## Searching crystals of space group C2 for a wanted shear modulus

We look among 11 crystals of space group C2 for one with a shear modulus of 75.8 GPa, within 3.0 GPa. Each candidate is calculated separately with PET-OMat-S in UPET. Before starting, it helps to collect what earlier calculations tell us about the volume per atom of each candidate:

| candidate | volume per atom (Å³) |
|---|---|
| Ta4As3P | 17.19 |
| In2Cu2SeS3 | 22.57 |
| NbCrP8 | 16.19 |
| Zr3HfSi6Ge2 | 17.04 |
| Mg3Zn3Ga4N8 | 12.22 |
| ZrHf3Si6Ge2 | 16.80 |
| V3Al3BiSb2 | 17.49 |
| Ta2W2MoN5 | 10.57 |
| V2MnCuSe7 | 23.90 |
| TaVMo8Si3Ge3 | 14.81 |
| Al2GaIn2P5 | 22.87 |

For crystals of space group C2, earlier results suggest a simple rule: a larger volume per atom usually means a lower shear modulus. We let this rule steer the search.

Starting with Ta4As3P, we find a shear modulus of 99.9 GPa. That is too high, so the next candidate has a larger volume per atom: V3Al3BiSb2, with 17.49 Å³. It gives 76.1 GPa. We have found the crystal we were looking for, after two runs.